This record covers a search among 11 crystals of space group Cmcm for an effective hole mass of 0.283 mₑ within 0.070 mₑ. The effective hole mass of each candidate was calculated individually, using PBEsol in VASP.

Earlier calculations had given the following values of minimum direct gap for the candidates.

```
candidate  minimum direct gap (eV)
La3NbO7                      3.033
InBr                         0.946
CsAuSe                       1.861
ZrAl2O5                      4.922
KAuSe                        2.030
TlAg2I3                      2.021
MgZnHF3                      5.161
Hf3N2O3                      3.389
Nb3N5                        1.001
Li2SO4                       6.471
RbAuSe                       1.946
```

Earlier results for crystals of space group Cmcm showed that those with a larger minimum direct gap mostly had a larger effective hole mass. This trend was used to choose the next candidate.

1. The initial candidate, Li2SO4, yielded an effective hole mass of 2.243 mₑ.
2. With the result too high, the search moved to a smaller minimum direct gap: CsAuSe (1.861 eV), which gave 0.751 mₑ.
3. To bring the value down, a smaller minimum direct gap was needed. InBr, at 0.946 eV, was calculated and returned 0.236 mₑ.

The requirement was met, and no further crystals were examined.